## Search for a target effective electron mass among crystals of 5 elements

The aim is to find, among 16 crystals of 5 elements, a crystal whose effective electron mass equals 0.370 mₑ to within 0.020 mₑ. Candidates are evaluated successively by r2SCAN calculations with GPAW 26.7.0. The crystal structures entering these calculations had been optimized with PBE.

The following table gives the band gap of the candidates, taken from previous calculations.

| candidate | band gap (eV) |
|---|---|
| CsKAgSbCl6 (F-43m) | 1.653 |
| AlGa2In3As4P2 (C222) | 0.730 |
| K2ZrAlBO6 (R3m) | 4.093 |
| BaSrHfTiO6 (F-43m) | 2.868 |
| LiGaInCuO4 (P3m1) | 0.390 |
| KNaNbSbO6 (F-43m) | 2.837 |
| AlGa2B3P3N3 (P31m) | 1.026 |
| Al2GaIn3As4P2 (C2) | 1.014 |
| Sr2Bi2BrClO4 (Amm2) | 3.720 |
| Al4Ga2SbAs4P (C222) | 1.429 |
| BaSrZrTiO6 (F-43m) | 2.799 |
| Al2GaB3P3N3 (P31m) | 1.331 |
| SrLaZnSbO6 (F-43m) | 2.715 |
| Li2ZnSiGeO6 (P2) | 3.959 |
| SrMgTaAlO6 (F-43m) | 2.751 |
| CsKGaAgF6 (F-43m) | 2.993 |

The choice of the next candidate is informed by earlier results for crystals of 5 elements, in which the effective electron mass tends to be larger where the band gap is larger.

Calculation of the effective electron mass of Al2GaB3P3N3, the first candidate, gives 0.276 mₑ.

The value lies below the target. The next candidate, CsKAgSbCl6, has a larger band gap of 1.653 eV and gives 0.366 mₑ.

This crystal is therefore the one sought, and the search ends after two runs.